## Finding the pressure at which Zn2PI (R3m) reaches a given mean nearest-neighbour distance

At what pressure does the mean nearest-neighbour distance of Zn2PI (R3m) reach 2.3821 Å, to within 0.0008 Å? We answer this with calculations using PBEsol in VASP 6.6.1. The setting cannot be varied freely here, because results can be obtained at 0, 0.5, 1 and 1.5 GPa and at no other values.

At 0 GPa, the starting point, the result is 2.3929 Å.

At this stage the value is too high. It is known that pressure usually brings the atoms closer together, and so the setting 1 GPa should bring the value closer to the target. The run gives 2.3826 Å.

That is close enough to 2.3821 Å to meet the tolerance, and the search is therefore finished.